**Locating a chosen volume per atom among crystals of space group I4/mcm**

This section searches 11 crystals of space group I4/mcm for a crystal with a volume per atom of 22.22 Å³, to within 0.80 Å³. Each candidate in turn is calculated in Quantum ESPRESSO with LDA.

Each candidate's mean atomic mass is known beforehand and appears in the table below.

<table>
<tr><th>candidate</th><th>mean atomic mass (u)</th></tr>
<tr><td>ZnSnTe2</td><td>110</td></tr>
<tr><td>V5SiB2</td><td>38</td></tr>
<tr><td>BaZrO3</td><td>55</td></tr>
<tr><td>LaAlO3</td><td>43</td></tr>
<tr><td>AuPb2</td><td>204</td></tr>
<tr><td>Mo5SiB2</td><td>66</td></tr>
<tr><td>InTlTe2</td><td>144</td></tr>
<tr><td>KAlTe2</td><td>80</td></tr>
<tr><td>AlInTe2</td><td>99</td></tr>
<tr><td>AlInSe2</td><td>75</td></tr>
<tr><td>Co2B</td><td>43</td></tr>
</table>

In the search that follows, one guide is the trend seen earlier for crystals of space group I4/mcm: where the mean atomic mass is higher, the volume per atom is mostly larger as well. Calculated first, ZnSnTe2 has a volume per atom of 25.34 Å³. This is too high, so a crystal with a lower mean atomic mass comes next: AlInTe2, with 99 u. It gives 27.86 Å³. The result for AlInTe2 moved away from the target, against the rule of thumb, so the mean atomic mass is evidently not all that counts. The search therefore continues. Being too high, the value points to a lower mean atomic mass. Accordingly, AlInSe2 (75 u) is calculated next, giving 22.64 Å³. Since this falls within the tolerance, the search is complete and this crystal is the answer.